Finding the pressure that gives MgSnO2 (P4mm) the wanted density

The goal is a density of 5.18 g/cm³ for MgSnO2 (P4mm), within 0.04 g/cm³. We change the pressure and calculate the density with LDA, using Quantum ESPRESSO 7.5. Pick the setting from this list: 0, 2, 4 and 6 GPa. Other values cannot be run.

We start at 0 GPa. The result is 4.35 g/cm³. The current value is too low. Because pressure raises the density, the next setting is 2 GPa. This run gives 4.71 g/cm³.

A straight line through the last two points crosses the target near 4.6 GPa. The closest setting we can run is 4 GPa. It gives 4.96 g/cm³. From the last two runs, a straight line points to about 5.8 GPa. We use 6 GPa, the nearest available setting. The result is 5.16 g/cm³. This is within the tolerance, so the search ends.